How I found the share of O replaced by S for a chosen formation energy in ZrHfN2O (Cm)

Here the goal is a formation energy of −1.893 eV/atom for ZrHfN2O (Cm), to within 0.030 eV/atom, by adjusting the share of O replaced by S. I did the calculations with PBEsol in VASP. Runs are only possible at 0, 33.3, 66.7 and 100 %, so I'll stick to those.

I started at 33.3 % and got −2.057 eV/atom. That is too low, and one run doesn't tell me which way to go, so I made a second run at 100 %. It gives −1.759 eV/atom. Linearly, the last two runs point to about 70 %. I used 66.7 %, the nearest available setting, which comes out at −1.887 eV/atom. Since this is within the tolerance, I ended the search here.